Screening crystals of space group P6_222 for a target band gap

Among 10 crystals of space group P6_222, one with a band gap of 8.24 eV ± 0.20 eV is sought. Each candidate is calculated in turn, using PBE in Quantum ESPRESSO 7.5. Structures: relaxed with PBEsol prior to these calculations. For each candidate the mean atomic mass is known in advance:

\begin{tabular}{lr}
\hline
candidate & mean atomic mass (u) \\
\hline
TiO2 & 27 \\
WSi2 & 80 \\
Mg2Pt & 81 \\
NbSi2 & 50 \\
Mg2Ni & 36 \\
BeF2 & 16 \\
SnO2 & 50 \\
GeO2 & 35 \\
SiO2 & 20 \\
TaGe2 & 109 \\
\hline
\end{tabular}

For crystals of space group P6_222, earlier results indicate that band gaps mostly fall as mean atomic masses rise. Candidates are chosen accordingly.

1. Candidate 1, Mg2Ni: band gap 0.00 eV.
2. The value is too low. BeF2, with a lower mean atomic mass of 16 u, comes next and gives 8.20 eV.

This is the crystal that was sought. The search ends.